For TiGeO4 (F-43m), we look for the pressure that brings the lattice parameter a to 8.0263 Å, allowing a tolerance of 0.0070 Å. Each run is a calculation with r2SCAN in VASP. It is worth stating the constraint explicitly: the only settings available for runs are 0, 1.5, 3, 4.5 and 6 GPa.

We begin at 0 GPa and obtain 8.1622 Å. The value so far is too high. Since pressure usually shortens the lattice parameters, the next setting should lie on the side this indicates, and so we take 3 GPa, which gives 8.0901 Å. A linear estimate from the last two runs puts the target at roughly 5.7 GPa. The nearest setting is 6 GPa, which gives 8.0256 Å. The result is close enough to the target of 8.0263 Å, and no further runs are needed.